Search among 11 crystals that contain bromine for an effective hole mass of 0.255 mₑ, tolerance 0.030 mₑ. Each candidate run separately with LDA in CP2K 2026.2.

Earlier calculations give the band gap of each candidate. They are listed below.

\begin{tabular}{lr}
\hline
candidate & band gap (eV) \\
\hline
KTlBr2 (P-3m1) & 2.946 \\
ZnCdBr2Cl2 (Cm) & 2.868 \\
Ga2PBr (R3m) & 1.050 \\
Rb2Sn2BrCl5 (Cmmm) & 0.401 \\
ZrBrN (Pmmn) & 1.713 \\
La2I3Br3 (Amm2) & 1.649 \\
Ti2BrN2Cl (Pmm2) & 0.494 \\
K4BrCl3 (Pmmm) & 4.525 \\
InSnBr3 (Pnma) & 1.756 \\
CdSnI2Br2 (C2/m) & 1.627 \\
CdSnI3Br (Cm) & 1.587 \\
\hline
\end{tabular}

We pick using a trend seen before in crystals that contain bromine. Those with a larger band gap mostly have a larger effective hole mass. The trend is not assumed beyond crystals that contain bromine.

First candidate: ZrBrN. Effective hole mass: 0.671 mₑ. Too high. Next comes Rb2Sn2BrCl5, whose band gap is smaller at 0.401 eV. Its result is 0.050 mₑ. From the last two results, a straight line points to a band gap of about 0.834 eV. Ran Ga2PBr (1.050 eV): 0.502 mₑ. Linear estimate for band gap: 0.695 eV. Ti2BrN2Cl is closest among those left, with 0.494 eV. Value 0.253 mₑ. That matches the target of 0.255 mₑ. This is the crystal we looked for.